# Dependence of the minimum direct gap of SrPbCl4 (R-3m) on strain along [11-20] under uniaxial stress

At which strain along [11-20] under uniaxial stress does the minimum direct gap of SrPbCl4 (R-3m) come to 4.19 eV, within 0.01 eV? This is determined from PBE calculations carried out in the unnamed code. The set of settings at which runs are possible is limited to 0, +1.5, +3 and +4.5 %.

At +4.5 %, the first calculation yields 4.27 eV.

The search began at an extreme of the available settings. The value obtained there was too high, which leaves only settings on one side. Of these, +1.5 % is taken next and gives 4.19 eV. This value meets the target of 4.19 eV within the tolerance, and no further run is needed.